We search 11 crystals of two elements for one with a longitudinal speed of sound of 6.13 km/s to within 0.10 km/s, computing each candidate in turn with MACE-MPA-0 in MACE 0.3.16. Previous calculations provide the following values of mean nearest-neighbour distance for the candidates:

| candidate | structure | mean nearest-neighbour distance (Å) |
|---|---|---|
| Co3Rh | Pmm2 | 2.51 |
| FeCo7 | Cmm2 | 2.48 |
| HfC | rock salt | 2.33 |
| Ti3N2 | R-3m | 2.08 |
| Ni3Pd | R-3m | 2.51 |
| Al2Co | CdI2 type | 2.44 |
| LaBi | rock salt | 3.34 |
| SnSe | rock salt | 3.02 |
| InPd | CsCl type | 2.85 |
| CoCu2 | C2/m | 2.45 |
| Fe3Pd | C2/m | 2.57 |

Guided by earlier results for crystals of two elements, in which the longitudinal speed of sound is mostly lower where the mean nearest-neighbour distance is larger, the search proceeds accordingly.

Starting with InPd, we obtain a longitudinal speed of sound of 3.64 km/s. The result falls short of the target. We turn to HfC, whose mean nearest-neighbour distance is smaller at 2.33 Å, and obtain 6.68 km/s. A linear estimate from the last two results places the target near a mean nearest-neighbour distance of 2.42 Å. The closest remaining candidate, Al2Co at 2.44 Å, yields 6.17 km/s. This crystal meets the target of 6.13 km/s within the tolerance, so the search stops here.